The objective is to find, among 11 crystals of space group Immm, a crystal whose maximum zone-centre phonon frequency without LO shift is 285.28 cm⁻¹ within 5.00 cm⁻¹. Each candidate is calculated separately with EAM in LAMMPS.

Earlier calculations provide the mean nearest-neighbour distance for each candidate. These values are given in the following table.

```
candidate,mean nearest-neighbour distance (Å)
Ni5Pd2,2.517
Ag2Mo,2.805
TiMo3,2.739
Fe3Co,2.465
ReW3,2.695
Ni2Au,2.591
NiAg2,2.758
Fe2Ni3,2.496
Ni4Pd,2.486
AlCu2Ag2,2.668
Ni2Pd,2.562
```

Within crystals of space group Immm, earlier results show a lower maximum zone-centre phonon frequency without LO shift for most of those with a larger mean nearest-neighbour distance. This serves as a guide in choosing among the candidates.

The search begins with Ni2Pd. Its maximum zone-centre phonon frequency without LO shift is calculated as 243.99 cm⁻¹. To raise the result, the next crystal has a smaller mean nearest-neighbour distance: Fe3Co, at 2.465 Å. Its calculation gives 319.43 cm⁻¹. Using a linear estimate from the last two results, the target corresponds to a mean nearest-neighbour distance of about 2.509 Å. Ni5Pd2 is closest with 2.517 Å, and its calculation yields 278.95 cm⁻¹. A straight line through the last two results puts the target at a mean nearest-neighbour distance of about 2.509 Å. Of the remaining candidates, Fe2Ni3 comes nearest (2.496 Å), and it gives 288.66 cm⁻¹. This crystal matches the target of 285.28 cm⁻¹ within the tolerance. The search ends after four runs.